# Crystals of four elements screened for a target elastic constant C33

We look for a crystal with an elastic constant C33 of 465 GPa, within 20 GPa, among 14 crystals of four elements. Candidates are calculated one at a time with PET-OMat-S, using UPET.

From earlier calculations, the volume per atom is already known for each candidate. The values are as follows.

| candidate | volume per atom (Å³) |
|---|---|
| TaVWC2 (R3m) | 11.60 |
| Sr2VPtO6 (P4/mmm) | 12.57 |
| Li2Cd2AsN (R3m) | 17.01 |
| Mn4Co2SiSn (P-4m2) | 12.27 |
| ZrTi3NbN5 (I4mm) | 10.49 |
| MnFe2Ni5Pd4 (P4mm) | 12.79 |
| ScZnAsSe (R3m) | 26.39 |
| In4SbP2N (P-4m2) | 25.53 |
| Cd6TeSe4S (P3m1) | 30.26 |
| LiTiC2O6 (R32) | 10.25 |
| Si3GePbC5 (R3m) | 12.29 |
| NbAlWC (P-3m1) | 14.18 |
| NaLi2CuS2 (P-6m2) | 15.70 |
| Al3In2Sb4P (R3m) | 30.56 |

Earlier results for crystals of four elements show that those with a larger volume per atom mostly have a lower elastic constant C33. This guides the choice of candidates.

Starting with Si3GePbC5, the calculated elastic constant C33 is 407 GPa.

That is too low. A candidate with a smaller volume per atom is needed, so ZrTi3NbN5 (10.49 Å³) comes next and gives 471 GPa.

This is the crystal the search was looking for.